# Tuning the minimum direct gap of WSeS (P-3m1) by strain along [1-100] under uniaxial stress

Which strain along [1-100] under uniaxial stress gives WSeS (P-3m1) a minimum direct gap of 1.701 eV, within 0.010 eV? Runs with r2SCAN+rVV10 in VASP 6.6.1 settle it. The crystal structures were relaxed beforehand with PBE+D3(BJ). Calculations can be done at -2.4, -1.2, 0, +1.2 and +2.4 % and at no other setting.

The first run, at +1.2 %, gives 1.770 eV. That is too high, and one run does not show which way to go. A second run at -1.2 % gives 1.906 eV. The last two results, joined by a straight line, hit the target at about +2.4 %. A run at +2.4 %, the nearest setting, gives 1.702 eV. That result is close enough to 1.701 eV. The search stops after three runs.